## Setting the effective electron mass of BaTi2PbO6 (Pm) through the choice of biaxial strain in the (001) plane

We seek the biaxial strain in the (001) plane at which the effective electron mass of BaTi2PbO6 (Pm) reaches 0.727 mₑ within 0.004 mₑ, using calculations with PBE in SIESTA. Before the calculations, each structure was relaxed with PBEsol. The accessible settings are limited to -1.5, -1, -0.5 and 0 %.

Starting at -1 %, the result is 0.738 mₑ.

The value is too high. Since a single run gives no direction, a second run follows at -1.5 %, giving 0.727 mₑ.

This is within tolerance of the target, and the search ends.